Which of 13 crystals of three elements has a minimum direct gap of 1.62 eV, within 0.10 eV? The minimum direct gap is calculated for one candidate at a time, with PBE in Quantum ESPRESSO.

Below, the mean nearest-neighbour distance of each candidate is given as found in earlier calculations.

```
candidate         mean nearest-neighbour distance (Å)
NbBO4 (I4_1/amd)                               1.5763
Hg4GeS6 (Cc)                                   2.4113
Zr2N2O (P1)                                    2.0894
TiAl2Ru (F-43m)                                2.6640
CaSnSe2 (R-3m)                                 3.0056
NaNbO3 (R-3)                                   1.9990
ScAlO3 (I4/mcm)                                1.9207
Zr3HfS8 (P-43m)                                2.5488
Si5GeN8 (R-3m)                                 1.8283
Mg3ZnO4 (P4/mmm)                               2.1261
HfPbO4 (P-4m2)                                 2.1047
Ta2Cd2O7 (Fd-3m)                               2.0634
Lu2InN3 (Immm)                                 2.3402
```

Earlier results indicate that, for crystals of three elements, the minimum direct gap is mostly smaller where the mean nearest-neighbour distance is larger. The choice of candidates follows this pattern.

Calculating Ta2Cd2O7 first gives a minimum direct gap of 2.41 eV. Too high. A larger mean nearest-neighbour distance should help, so Lu2InN3 (2.3402 Å) comes next and yields 1.63 eV. That matches the target of 1.62 eV, so this is the crystal that was sought.